To find the shear strain between [1-100] and [11-20] that brings the band gap of Al4TeSe2S (P3m1) to 0.53 eV (within 0.01 eV), I ran a series of PBE+D3(BJ) calculations in GPAW 26.7.0. Runs are only possible at 0, +0.75, +1.5 and +2.25 %, so I'll stick to those.

I started at 0 % and got 0.60 eV.

With the first run placed at one end of the range of settings and its result too high, all remaining candidates lie on a single side. Among them, +0.75 % comes next, and it gives 0.53 eV. That falls inside the tolerance, and the search took two runs in total.